A survey of crystals that contain bismuth in search of a wanted density

We want to find, among 10 crystals that contain bismuth, one whose density is 6.90 g/cm³ to within 0.10 g/cm³. Each candidate is calculated in turn with PBE+D3(BJ) in the unnamed code.

The mean atomic mass of each candidate is already known and is listed below.

```
candidate     structure  mean atomic mass (u)
In2BiSb            P4mm                 140.1
BiSbTe3          P2_1/m                 142.7
LaBiTe2O         P4/nmm                 123.8
VBiC2            P6_3mc                  71.0
CuBiH4             Cmmm                  46.1
In2Bi2Te3Se3         Cm                 126.7
AuBi             P4/mmm                 203.0
Ga2CdBi2           Cmmm                 134.0
BiSb2I2Cl        Pmc2_1                 123.6
BiAsF10            P4/m                  39.5
```

Since earlier results for crystals that contain bismuth show that a higher mean atomic mass mostly goes with a higher density, this trend serves as a guide in the search.

We begin with BiSbTe3, which gives 7.28 g/cm³.

Since the result is too high, we move to Ga2CdBi2, whose mean atomic mass of 134.0 u is lower. Its result is 8.51 g/cm³.

With Ga2CdBi2 the result moved away from the target, so the mean atomic mass does not account for everything. Being above the target, this points to a lower mean atomic mass, so we try BiSb2I2Cl at 123.6 u. It yields 6.03 g/cm³.

Joining the two most recent results by a straight line, the target should lie at a mean atomic mass of roughly 127.2 u. We therefore try In2Bi2Te3Se3 (126.7 u) and obtain 6.99 g/cm³.

That settles the search: this crystal is the one that was looked for.